Here is how I found the biaxial strain in the (001) plane at which Al2NiRu (P4/mmm) has a strain normal to the plane of 2.51 %, to within 0.20 %. All runs were done with PBEsol in VASP. The settings open to us are -3, -1.5, +1.5 and +3 %, and no other values can be run.

My starting point was +3 %, and the result there was -2.00 %.
The value so far was too low, and since a crystal that is stretched in a plane usually gets thinner across it, the next setting had to lie on the side that corrects this. I chose +1.5 %, which gave -1.08 %.
On a straight line through the previous two points the target falls at about -4.4 %. Taking the nearest setting, -3 %, gave 2.58 %.
Since this lies within the tolerance, the search was complete after three runs.

Here are all the runs I just described, in the order I made them:

| strain (%) | normal strain (%) |
|---|---|
| 3 | -2.00 |
| 1.5 | -1.08 |
| -3 | 2.58 |